# Finding the biaxial strain in the (0001) plane at which GaAlN2 (R-3m) reaches a chosen electronic permittivity

To see at which biaxial strain in the (0001) plane GaAlN2 (R-3m) attains an electronic permittivity of 6.44, within 0.02, we run a sequence of calculations with PBEsol in VASP 6.6.1. We should keep in mind that runs can only be made at the following settings: -2, -1, 0, +1 and +2 %.

The first run, at 0 %, gives 6.32. That is too low, and from one run we cannot tell which way to go. So we try -2 % as well, which gives 6.12.

A linear estimate from the last two runs puts the target at roughly +1.2 %. The nearest setting is +1 %, which gives 6.44. That settles it. At +1 %, the result of 6.44 lies within the tolerance, after three runs.